## Crystals that contain silicon screened for a target band gap

Which of 10 crystals that contain silicon has a band gap of 7.427 eV, within 0.200 eV? To answer this, the band gap is calculated with PBE0@PBE in GPAW 26.7.0 for one candidate after another. The structures used here come from an earlier relaxation with r2SCAN. For each candidate, the mean atomic mass is already known and is given in the following table.

```
candidate,structure,mean atomic mass (u)
Si3Ge,Cmcm,39
SiGe,zinc blende,50
Si3GeO8,P1,24
Si7Ge,P-4m2,34
CdSiGeSnO7,P1,40
K2CaSiO4,I-42m,26
SiGe5,Imm2,65
Hf2SiSnO8,Cmm2,53
ZrSiGe2O8,Pm,33
Si2GeSnO8,C2,31
```

Among crystals that contain silicon, a higher mean atomic mass has mostly gone together with a smaller band gap in earlier results, and the search uses this to choose the next candidate.

We start with ZrSiGe2O8, which gives 4.233 eV. That is too low. A candidate with a lower mean atomic mass is needed, so Si3GeO8 (P1) (24 u) comes next and gives 7.736 eV. From the last two results, a straight line reaches the target at a mean atomic mass of roughly 25 u. The remaining candidate closest to this is K2CaSiO4, at 26 u, and it gives 5.831 eV. The search stops here. Based on the results collected and the rule used for the search, the crystal we are looking for should have a mean atomic mass between 24 u and 26 u, but no candidate that has not yet been tried lies in that interval. The nearest value found was 7.736 eV, for Si3GeO8 (P1).